Aim of this experiment: find, among 12 crystals of space group Fm-3m that contain chlorine, one with a band gap of 2.9 eV (tolerance 0.1 eV). Method: r2SCAN in VASP, one candidate after the other. The table below lists the mean nearest-neighbour distance of each candidate, known from earlier calculations.

| candidate | mean nearest-neighbour distance (Å) |
|---|---|
| Na2SnCl6 | 2.662 |
| Rb2InAgCl6 | 2.771 |
| Rb2WCl6 | 2.629 |
| RbK2ScCl6 | 2.822 |
| K2LiSbCl6 | 2.751 |
| K2YAuCl6 | 2.848 |
| Rb2CuSbCl6 | 2.731 |
| Cs2PtCl6 | 2.632 |
| Tl2MoCl6 | 2.628 |
| Tl2WCl6 | 2.611 |
| Cs2SnPbCl6 | 3.023 |
| Rb2PbCl6 | 2.782 |

For crystals of space group Fm-3m that contain chlorine, earlier results indicate that the band gap is mostly larger when the mean nearest-neighbour distance is larger. The next candidate is chosen with this in mind.

The first candidate is RbK2ScCl6. Its band gap comes out as 4.6 eV.

The value exceeds the target. A candidate with a smaller mean nearest-neighbour distance is Na2SnCl6 (2.662 Å), and its result is 2.9 eV.

That meets the target of 2.9 eV, so the search stops with this crystal.